## Setting the biaxial strain in its plane to reach a target ionisation energy in WTe2 (single layer)

The aim was an ionisation energy of 4.87 eV for WTe2 (single layer), within 0.01 eV, by varying the biaxial strain in its plane. Calculations used PBEsol in VASP. Only 0, +1, +2 and +3 % are available as settings for the runs.

We started at +2 %. This gives 4.83 eV. The value falls short of the target. A second run at 0 % gives 4.75 eV.

A straight line through the last two runs points to about +3.0 %. The run at +3 %, the nearest setting, gives 4.88 eV. The target was 4.87 eV, and this result is within the tolerance. The search ended after three runs.